At what strain along [110] under uniaxial stress does the density of V5SiB2 (I4/mcm) come to 5.677 g/cm³, within 0.006 g/cm³? This is settled by calculations with the unnamed plane-wave code using r2SCAN. Only the settings -2, -1, 0, +1 and +2 % are accessible to the calculations, which restricts the comparison to these points.

The search begins at 0 %, where the result is 5.709 g/cm³. The result so far was too high, and since stretching a crystal usually lowers its density, the next run used +2 %, which gave 5.644 g/cm³. On a linear estimate the target lies at about +1.0 %, and at +1 %, the nearest setting available, one obtains 5.677 g/cm³. This value is within the tolerance of the target, so no further runs were needed, and the search was complete after three runs.